Among 9 crystals that contain caesium, the one sought has an effective hole mass of 0.236 mₑ, allowing 0.010 mₑ. Its effective hole mass is obtained candidate by candidate with PBE+D3 in CP2K 2026.2.

Each candidate's band gap, taken from earlier calculations, is shown in the following table.

| candidate | band gap (eV) |
|---|---|
| Cs2GeSnBr3Cl3 (Pmmm) | 0.443 |
| Cs2BaPbI6 (P4/mmm) | 1.744 |
| CsGeI3 (cubic perovskite) | 0.370 |
| Cs2BaPbBr6 (P4/mmm) | 2.255 |
| CsPbI3 (cubic perovskite) | 1.086 |
| Cs2AgSbBr6 (Fm-3m) | 0.888 |
| Cs2GeSnBrCl5 (Pmmm) | 0.645 |
| Cs2Pb2IBr2Cl3 (Fmmm) | 1.588 |
| Cs2GeSnBr4Cl2 (Pmmm) | 0.377 |

The choice is guided by earlier results for crystals that contain caesium: those with a larger band gap mostly have a larger effective hole mass.

For Cs2GeSnBrCl5, the first candidate, the calculation gives 0.092 mₑ. The value is below the target. A candidate with a larger band gap, Cs2BaPbI6 at 1.744 eV, gives 0.241 mₑ. This is the crystal the search was looking for, found after two runs.